I used PBE in VASP to find which of 11 crystals of space group R3c reaches a formation energy of −0.9807 eV/atom. The tolerance was 0.0900 eV/atom, and each run covered one candidate. The volume per atom of every candidate is already known from earlier calculations. I have listed them below.

```
candidate	volume per atom (Å³)
MnTlO3	11.55
LaAlSe3	32.20
Zr3CN	15.00
TaAgS3	20.66
MnGeS3	17.76
MgRuO3	10.59
NaNbO3	12.33
NbCuO3	11.39
YGaO3	11.77
KAgBr3	31.09
Ag3AsS3	22.78
```

Earlier results for crystals of space group R3c show that those with a larger volume per atom mostly have a higher formation energy. I used that to choose among the candidates. MnTlO3 came first. Its formation energy is −1.1499 eV/atom. This falls short. NaNbO3 has a larger volume per atom, 12.33 Å³, so I tried it next. It gives −2.5480 eV/atom. With NaNbO3, the rule of thumb failed. Other factors besides volume per atom matter here. Since the result is below target, KAgBr3 is chosen for its larger volume per atom of 31.09 Å³. It gives −0.9473 eV/atom. That settles it, after three runs in total.